Calculations with PET-OMat-S+D3(BJ) in UPET 0.3.1 were used to determine at which biaxial strain in the (100) plane the density of Mo4Se3S5 (Cm) came to 5.917 g/cm³, within 0.020 g/cm³. The calculations were restricted to the settings -3.6, -2.4, -1.2 and 0 %, and no other values were accessible.

The first run, at −3.6 %, gave 6.231 g/cm³. The value so far was too high. Since stretching a crystal usually lowers its density, the next run used −1.2 %, which gave 6.017 g/cm³. Drawing a straight line through the last two results placed the target near −0.1 %. The closest setting available was 0 %, and it gave 5.907 g/cm³. That value was close enough to 5.917 g/cm³, and no further runs were made. In total the search took three runs.